For Mo3Si (Pm-3n), the biaxial strain in the (110) plane is varied until the volume per atom reaches 14.73 Å³ within 0.02 Å³. Each run is a CHGNet 0.3.0 calculation in the chgnet package. Results are available for -3, -2, -1 and 0 %, and nowhere in between.

A first calculation at 0 % yields 14.95 Å³.

The value so far is too high. Since stretching a crystal usually gives it more volume, the next run uses -1 %, which gives 14.88 Å³.

A straight line through the last two runs reaches the target at about -3.1 %. The nearest available setting is -3 %, which gives 14.69 Å³.

The target lies between the results at -3 % and -1 %, so the next run is at -2 %, between the two. It gives 14.79 Å³.

No setting meets the tolerance. The target of 14.73 Å³ lies between the results for -3 % and -2 %, which are neighbouring settings, but neither is close enough. The closer one is -3 %, with 14.69 Å³. A straight line between the two results reaches the target at about -2.6 %.

The table below lists every run described above, in the order in which they were made.

| strain (%) | volume per atom (Å³) |
|---|---|
| 0 | 14.95 |
| -1 | 14.88 |
| -3 | 14.69 |
| -2 | 14.79 |